**Determination of the biaxial strain in the (001) plane that yields a prescribed volume per atom in Al4AsP3 (Amm2)**

At which biaxial strain in the (001) plane does the volume per atom of Al4AsP3 (Amm2) come to 21.44 Å³, within 0.04 Å³? This is determined below with PET-MAD-S 1.6 in UPET. The settings considered here are restricted to -1, 0, +1 and +2 %.

At 0 %, a value of 21.10 Å³ is obtained.

It is known that stretching a crystal usually gives it more volume. With the current value too low, the calculation was therefore repeated at +2 %, which yielded 21.52 Å³.

The target is bracketed by 0 % and +2 %. At +1 %, which lies in between, 21.32 Å³ is obtained.

The results for +1 % and +2 % lie on either side of 21.44 Å³, and no other settings are available between them. Since both miss the tolerance, the search is concluded without success. The closer result, 21.52 Å³, belongs to +2 %, and a linear estimate places the target near +1.6 %.